Finding the biaxial strain in the (001) plane that gives HfTiPb2O6 (I4/m) its wanted volume per atom

At which biaxial strain in the (001) plane does the volume per atom of HfTiPb2O6 (I4/m) reach 12.96 Å³, within 0.02 Å³? Calculations with PET-OMat-S in UPET answer this. The available runs use -2.25, -1.5, -0.75 and 0 %, and nothing lies in between.

Starting at 0 %, we find 13.31 Å³. The current result is too high. Since stretching a crystal usually gives it more volume, the next run moves to −1.5 %, which gives 13.07 Å³. The last two runs, joined by a straight line, point to about −2.19 %. At −2.25 %, the nearest available setting, we find 12.96 Å³. The search ends here, since the result matches 12.96 Å³ within the tolerance.